We have 14 crystals that contain niobium. We want one whose mean nearest-neighbour distance is 1.84 Å, give or take 0.02 Å. The mean nearest-neighbour distance comes from MACE-MPA-0 calculations in MACE 0.3.16, one crystal after another. The table below gives the mean atomic mass of all candidates. These values are known beforehand.

| candidate | structure | mean atomic mass (u) |
|---|---|---|
| TaNbAs4 | Cm | 95.59 |
| Ti2NbN3 | Immm | 38.44 |
| NbAu7 | Im-3m | 183.96 |
| ZrTiNb2N4 | C2/m | 47.62 |
| NbMoN2 | Imm2 | 54.22 |
| TaNbO4 | Cmmm | 56.31 |
| NbO2 | P4_2/mnm | 41.63 |
| HfTi2NbSi4 | Pmmm | 59.93 |
| NbSiN2 | P3m1 | 37.25 |
| Li2TaNbS6 | Pmc2_1 | 48.01 |
| HfNbAl4C6 | C2/m | 37.62 |
| Ta4NbMo3C4 | Pm | 96.05 |
| Hf5NbN6 | C2/m | 89.12 |
| Nb3MoN4 | Pm-3m | 53.84 |

Earlier results for crystals that contain niobium give a useful rule. A higher mean atomic mass mostly comes with a larger mean nearest-neighbour distance. So the mean atomic mass guides the choice.

First candidate: ZrTiNb2N4. Result: 2.18 Å. This is too high. So the next crystal should have a lower mean atomic mass. We take NbSiN2, with mean atomic mass 37.25 u. It gives 1.85 Å. This is the crystal we wanted. It took two runs.